# Finding the strain along [0001] under uniaxial stress that gives ScAlO3 (R32) a chosen volume per atom

For ScAlO3 (R32), we want the strain along [0001] under uniaxial stress that gives a volume per atom of 9.960 Å³ within 0.010 Å³. Calculations with PBEsol in VASP settle this. The set of possible settings is limited to -2, -1, 0, +1 and +2 %.

The first run, at 0 %, gives 10.061 Å³.

So far the result is too high, and stretching a crystal usually gives it more volume. That points to -2 % as the next setting. It gives 9.957 Å³.

This result is close enough to 9.960 Å³, so we stop here.